**Selecting from crystals of space group P3m1 by band gap**

Among 10 crystals of space group P3m1, one with a band gap of 0.598 eV, within 0.070 eV, is sought. Candidates are calculated one at a time with PBE+D3(BJ) in Quantum ESPRESSO 7.5. Relaxation of the structures was done separately, with PBE.

The mean atomic mass of each candidate is already known:

```json
[
  {"candidate": "Zn2CdSe3", "mean atomic mass (u)": 80},
  {"candidate": "SiC", "mean atomic mass (u)": 20},
  {"candidate": "InAlN2", "mean atomic mass (u)": 42},
  {"candidate": "Zn2CdS3", "mean atomic mass (u)": 57},
  {"candidate": "ZnCdSeS", "mean atomic mass (u)": 72},
  {"candidate": "Cu6SeS5", "mean atomic mass (u)": 52},
  {"candidate": "Zn2CdTe3", "mean atomic mass (u)": 104},
  {"candidate": "In3Ag7", "mean atomic mass (u)": 110},
  {"candidate": "Ga3SbAs2", "mean atomic mass (u)": 80},
  {"candidate": "Si5GeC6", "mean atomic mass (u)": 24}
]
```

For crystals of space group P3m1, earlier results link a higher mean atomic mass to lower values of band gap in most cases, which guides the choice of candidate. The search starts with Ga3SbAs2: 0.000 eV. Too low. Moving to a lower mean atomic mass, the next candidate is Cu6SeS5 (52 u), which yields 0.000 eV. That is too low, so a crystal with a lower mean atomic mass comes next: Si5GeC6, with 24 u. It gives 1.771 eV. By a straight line through the last two points, the target lies at a mean atomic mass near 43 u. The closest candidate left, InAlN2 at 42 u, yields 0.643 eV. This crystal is the one looked for, found after four runs.